For SiC (zinc blende), the isotropic strain is varied until the pressure reaches -3 GPa within 1 GPa. Each run is an r2SCAN calculation in the unnamed code. No values are stored for settings other than +0.5, +1.5, +2 and +3 %.

A first calculation at +2 % yields -12 GPa.

It is known that compressing the lattice raises the pressure. With the current value too low, the next setting is +0.5 %, and it gives -3 GPa.

With the target of -3 GPa met within the tolerance, the search ends.